The shear strain between [0001] and [1-100] is sought at which NaCrSe2 (R-3m) has a mean nearest-neighbour distance of 2.6652 Å, to within 0.0020 Å. The mean nearest-neighbour distance is calculated with PET-OMat-S using UPET. Runs can be performed at 0, +1.5, +3 and +4.5 %, and at no other setting.

At 0 %, the first run yields 2.6774 Å. The first run used the extreme setting at one end of the available range, and its value was already too high. Only settings on one side of it could therefore bring the value down, and the next run used +1.5 %, which gave 2.6660 Å. The deviation from the target is within the tolerance. The search therefore ends.